Among 12 crystals that contain magnesium, we look for a crystal whose longitudinal speed of sound equals 4.99 km/s within 0.10 km/s. Each candidate is calculated in turn with PET-OMat-S in UPET.

We list the known mean atomic mass of all candidates below.

```
candidate    structure  mean atomic mass (u)
YMgCdAu          F-43m                 105.6
Mg2Si2AsP3          C2                  34.1
MgZn2Se2S        I-4m2                  57.5
MgZnCd2Se4         I-4                  78.8
Mg7Te5Se2          R3m                  69.0
GdMgIr4          F-43m                 158.4
Mg5HgTe4Se2       P3m1                  82.5
Mg6TeSe5          C2/m                  55.7
MgZnO2          P4/nmm                  30.4
Mg2Cu2SnSb      Pmn2_1                  69.4
Mg4MnN4          P-43m                  23.1
MgCdCu2O4           Pm                  41.0
```

The choice follows a trend from earlier results for crystals that contain magnesium: those with a higher mean atomic mass mostly show a lower longitudinal speed of sound.

For YMgCdAu, the first candidate, we obtain a longitudinal speed of sound of 3.41 km/s. This is too low, so we turn to a crystal with a lower mean atomic mass: Mg2Cu2SnSb, with 69.4 u, gives 4.44 km/s. The last two results place the target at a mean atomic mass of about 50.1 u on a straight line. Nearest among the remaining crystals is Mg6TeSe5 (55.7 u), which gave 5.00 km/s. This crystal meets the requirement, and no further candidates need checking.